The aim here is to find the strain along [0001] under uniaxial stress that gives ZnCdO2 (P3m1) a volume per atom of 13.846 Å³, within 0.004 Å³. I ran the calculations with PBEsol in Quantum ESPRESSO 7.5. Runs can be done at -2, -1, 0, +1 and +2 % and at no other setting.

I began with a run at 0 % and got 13.870 Å³.

The current value is too high. Stretching a crystal usually gives it more volume, so I chose −1 % as the next setting. It gave 13.849 Å³. Since this lies within the tolerance, no further runs were needed. The search took two runs in total.